The aim was a volume per atom of 20.465 Å³ for Hf2NiPtSn2 (R3m), within 0.040 Å³, by adjusting the biaxial strain in the (0001) plane. All runs were MACE-MPA-0 calculations in MACE 0.3.16. The calculations can only be run at -1.5, -0.75, 0, +0.75 and +1.5 %.

At 0 %, the starting point, the result was 20.292 Å³. Because stretching a crystal usually gives it more volume, a value that is too low tells you which side of the range to search. I therefore went to +0.75 % and got 20.469 Å³. This meets the target of 20.465 Å³. The answer is therefore +0.75 %, with 20.469 Å³, found in two runs.